Selecting from crystals of space group P4/mmm for a required longitudinal speed of sound

We look for a crystal with a longitudinal speed of sound of 6.3 km/s, give or take 0.2 km/s, among 11 crystals of space group P4/mmm. Each candidate is calculated in turn with PBEsol in the unnamed plane-wave code. Earlier calculations provide the mean nearest-neighbour distance of every candidate, as summarized in the following table.

| candidate | mean nearest-neighbour distance (Å) |
|---|---|
| Cd2SO | 2.50 |
| AlGaRu2 | 2.58 |
| Ti2NiW | 2.65 |
| La2CuAg | 3.13 |
| Al5CoRu4 | 2.55 |
| ZrTi2NbN4 | 2.14 |
| PbSnS2 | 2.91 |
| HfV3N4 | 2.02 |
| NbVC2 | 2.15 |
| ZrHf2NbN4 | 2.22 |
| TaVC2 | 2.15 |

In crystals of space group P4/mmm, as earlier results show, the longitudinal speed of sound mostly decreases as the mean nearest-neighbour distance becomes larger. This served as our guide in the search.

We start with ZrTi2NbN4, which gives 8.8 km/s.

Since the value is too high, the next choice is AlGaRu2, with a larger mean nearest-neighbour distance of 2.58 Å. Its result is 6.3 km/s.

This crystal therefore meets the requirement, which completes the search after two runs.